The minimum direct gap of 11 crystals that contain gallium is to be calculated with r2SCAN in VASP 6.6.1, one candidate at a time, until one meets 0.95 eV within 0.09 eV.

The candidates and their known mean atomic mass are listed below.

```
candidate      structure  mean atomic mass (u)
Sc2Al2Ga2InN7       Imm2                 35.44
GaIn3Te4           I-42m                115.57
GaAuS2              R-3m                 82.70
Y2GaInN4              Pm                 52.30
Ga3PN2                R3                 44.69
Sc3Al2GaN6          Amm2                 28.55
GaIn2P3            I-4m2                 65.38
Ga2Cu2TeS3            C2                 61.29
AlGa4BN6            P3m1                 33.39
BaGa2Te4            Cccm                112.45
Al2GaN3           P4/nmm                 27.62
```

Since earlier results for crystals that contain gallium show a higher mean atomic mass mostly accompanying a smaller minimum direct gap, the search among them relied on this tendency.

The first calculation, for GaIn3Te4, yields 0.17 eV.

Since the result lies below the target, we turn to a crystal with a lower mean atomic mass, namely GaAuS2 (82.70 u), which yields 1.78 eV.

The value exceeds the target, so the next candidate has a higher mean atomic mass. This is BaGa2Te4, with 112.45 u, and it gives 0.98 eV.

Since this result lies within the tolerance, the crystal is the one sought, and no further candidates were needed.